We want the biaxial strain in the (010) plane at which the band gap of Si2GeO6 (C222) reaches 6.371 eV, within 0.005 eV, and we find it with HSE06@PBE calculations in GPAW 26.7.0. We don't relax the structures in these runs. That step uses PBEsol, a different method, and happens first. Here the calculations cover -1.6, -0.8, 0, +0.8 and +1.6 % and no other settings.

Our first try is at 0 %, and it comes out at 6.362 eV. We need a higher value but can't tell the direction from one run, so we check -0.8 %. It gives 6.387 eV. Here the search runs out of settings. 6.371 eV sits between what -0.8 % and 0 % give, and those two are neighbours, but each falls outside the tolerance. The best we have is 0 % at 6.362 eV. A straight line between their results crosses 6.371 eV near -0.29 %.